For SrNb2O6 (P4/mmm), the biaxial strain in the (001) plane is sought at which the mean nearest-neighbour distance equals 2.051 Å within a tolerance of 0.001 Å. The calculations use PBEsol in VASP. At settings other than 0, +0.75, +1.5 and +2.25 %, no runs could be done.

Starting at 0 %, one obtains 2.043 Å.
It is known that stretching a crystal usually moves its atoms apart. With the current value too low, the search therefore moves to +1.5 %, where the result is 2.053 Å.
As the target is enclosed by the runs at 0 % and +1.5 %, the next setting is +0.75 %, between them. It gives 2.048 Å.
Between the adjacent settings +0.75 % and +1.5 % the result passes the target of 2.051 Å without either value lying within the tolerance. The nearest result is that of +1.5 %, 2.053 Å. Interpolating linearly, the target would be reached at about +1.20 %.

The runs described above are listed below in the order in which they were carried out.

```
strain (%)	mean nearest-neighbour distance (Å)
0	2.043
1.5	2.053
0.75	2.048
```